The goal is to find, among 8 crystals of two elements, a crystal whose band gap is 8.027 eV to within 0.300 eV. The band gap was computed with PBEsol+D3(BJ) in VASP 6.6.1, candidate by candidate. Before these calculations, the structures had been relaxed with HSE06+D3, which is another method. For each candidate, the mean atomic mass is already available:

| candidate | structure | mean atomic mass (u) |
|---|---|---|
| SiF4 | C2/c | 20.8 |
| Se2C | Pnma | 56.7 |
| CF4 | C2/c | 17.6 |
| SnF4 | C2/c | 38.9 |
| CS2 | Pnma | 25.4 |
| PbF4 | C2/c | 56.6 |
| GeF4 | C2/c | 29.7 |
| SnS2 | R-3m | 60.9 |

Looking at earlier results for crystals of two elements, those with a higher mean atomic mass tend to have a smaller band gap. I used that to pick candidates.

The first candidate is GeF4, and its band gap comes out at 5.810 eV. Too low. Moving to a lower mean atomic mass, the next candidate is SiF4 (20.8 u), which gives 7.864 eV. This crystal fits 8.027 eV, which means the search is over after two runs.